We look for the biaxial strain in the (0001) plane at which ZrHfS4 (P-3m1) has a minimum direct gap of 1.02 eV, within 0.01 eV, and run LDA calculations in FLEUR to find it. We take the crystal structures from relaxations carried out with PBE+D3(BJ). The data set contains runs at 0, +1.5, +3 and +4.5 % only.

We start at +3 % and obtain 1.12 eV. That is too high, and one run does not show which way to go, so a second run follows at 0 %. It gives 1.31 eV. From a linear estimate through the last two points, the target lies near +4.6 %. We take +4.5 %, the nearest setting, and get 1.03 eV. The result is close enough to the target, and no further run is needed.